This section asks which of 14 crystals of space group I4/mmm that contain boron reaches a density of 4.46 g/cm³, to within 0.20 g/cm³. Candidates are calculated one by one with PBE in VASP. For all candidates, the mean atomic mass is known in advance. It is listed in the following table.

| candidate | mean atomic mass (u) |
|---|---|
| Nb2SnB2O | 57.0 |
| Al3BN2 | 20.0 |
| BAs | 42.9 |
| AlB3P4 | 22.9 |
| GaB2 | 30.4 |
| B3C2 | 11.3 |
| B3C4 | 11.5 |
| AlB2N3 | 15.1 |
| B3P | 15.9 |
| NaY2B2 | 44.5 |
| Al2BN3 | 17.8 |
| SrAg2B2 | 65.0 |
| CaB2 | 20.6 |
| In2B | 80.1 |

For crystals of space group I4/mmm that contain boron, earlier results link mean atomic mass and density. Those with a higher mean atomic mass mostly have a higher density. This relation guides the choice.

1. Beginning with Nb2SnB2O, the calculated density is 6.10 g/cm³.
2. Since the result is too high, GaB2 is chosen next for its lower mean atomic mass of 30.4 u. It yields 4.37 g/cm³.

This value is within the tolerance. The search thus ends after two runs with this crystal.